Which of 11 crystals that contain silicon has a maximum zone-centre phonon frequency without LO shift of 795.83 cm⁻¹, within 20.00 cm⁻¹? We calculate the maximum zone-centre phonon frequency without LO shift for one candidate at a time with GFN1-xTB in tblite 0.8.0. The following table gives the mean nearest-neighbour distance of the candidates, taken from earlier calculations.

| candidate | mean nearest-neighbour distance (Å) |
|---|---|
| SiGeSn2 (Pmm2) | 2.54 |
| VSi5C6 (P-4m2) | 1.92 |
| Si7Sn (Pm) | 2.42 |
| Si2PbN4 (Pm) | 1.84 |
| Si3Ge5 (P-43m) | 2.47 |
| Si5Sn (P31m) | 2.42 |
| Si2GeC (P-4m2) | 2.13 |
| Si6Ge7Sn2C (P3m1) | 2.38 |
| Si2Sn3 (R3m) | 2.57 |
| Si6SnC (R3m) | 2.20 |
| Si5SnN8 (F-43m) | 1.88 |

The search is guided by earlier results for crystals that contain silicon: where the mean nearest-neighbour distance is larger, the maximum zone-centre phonon frequency without LO shift is mostly lower.

First we calculate Si2GeC: the maximum zone-centre phonon frequency without LO shift is 490.73 cm⁻¹.

We need a higher value and therefore a smaller mean nearest-neighbour distance. The next candidate, Si2PbN4 (1.84 Å), yields 860.11 cm⁻¹.

The last two results, joined by a straight line, point to a mean nearest-neighbour distance near 1.89 Å. Running Si5SnN8, whose mean nearest-neighbour distance of 1.88 Å is the nearest among those left, gives 831.65 cm⁻¹.

The result exceeds the target. We pick a crystal with a larger mean nearest-neighbour distance, VSi5C6 at 1.92 Å, and obtain 788.17 cm⁻¹.

With this result the target of 795.83 cm⁻¹ is met, and the search among the crystals is complete.